Below, 11 crystals that contain sodium are examined one at a time until one has a longitudinal speed of sound within 0.2 km/s of 2.8 km/s. Each longitudinal speed of sound is calculated with PET-OMAD-S in UPET.

We already have the volume per atom of every candidate from earlier calculations. These values are:

| candidate | structure | volume per atom (Å³) |
|---|---|---|
| Na4H3I | Pm-3m | 22.371 |
| NaAgS | Cmcm | 20.559 |
| NaCoO2 | R-3m | 9.299 |
| NaBi | P4/mmm | 27.786 |
| Na3LiBr4 | Pm-3m | 24.719 |
| NaC8 | Fddd | 10.669 |
| Cs2NaInF6 | Fm-3m | 17.507 |
| NaPb3 | Cu3Au type | 28.587 |
| NaSnP | P6_3mc | 24.997 |
| NaLiS | P4/nmm | 17.250 |
| Na2LiCo3O6 | C2/m | 8.885 |

We rely on a trend seen in earlier results for crystals that contain sodium. Those with a larger volume per atom mostly have a lower longitudinal speed of sound.

The search begins with NaPb3, and the result is 2.3 km/s. Since the value falls short of the target, NaSnP was taken next because of its smaller volume per atom of 24.997 Å³. The result is 3.8 km/s. A linear estimate from the last two results points to a volume per atom of about 27.390 Å³. The closest candidate left is NaBi, at 27.786 Å³. It gives 2.7 km/s. That matches the target of 2.8 km/s, so this crystal is the one sought.